At which biaxial strain in the (001) plane does the band gap of Ge2SnN4 (Imma) reach 1.044 eV, within 0.030 eV? Calculations with PBEsol in VASP are used to answer this question. Calculations are available only at the following settings: -2, -1, 0, +1 and +2 %.

A first calculation at +1 % yields 0.585 eV. This is too low, and a single run does not show which way to go, so a second run is made at -1 %. It gives 0.899 eV. A linear estimate from the two most recent results points to roughly -1.9 %. The closest setting that can be used is -2 %, and it yields 1.051 eV. That is close enough to the target of 1.044 eV, so the search stops after three runs.